## Searching over strain along [0001] under uniaxial stress for a target maximum zone-centre phonon frequency without LO shift in GaAlAs2 (R3m)

I looked for the strain along [0001] under uniaxial stress at which GaAlAs2 (R3m) has a maximum zone-centre phonon frequency without LO shift of 327.09 cm⁻¹, allowing 0.60 cm⁻¹ either way, and used GFN1-xTB in tblite for every run. Runs can be done at -1.5, -0.75, 0, +0.75 and +1.5 % and at no other setting.

The search began at 0 %, with a result of 322.58 cm⁻¹. The value is too low, and one run alone does not show the direction. A second run at +1.5 % gave 318.91 cm⁻¹. Following a straight line through the last two runs leads to about -1.84 %. The nearest available setting, -1.5 %, gave 330.95 cm⁻¹. Drawing a straight line through the last two results, I expected the target near -0.54 %. The closest setting I could use was -0.75 %, which gave 326.78 cm⁻¹. Since this lies within the tolerance, no further runs were needed. The search took four runs in total.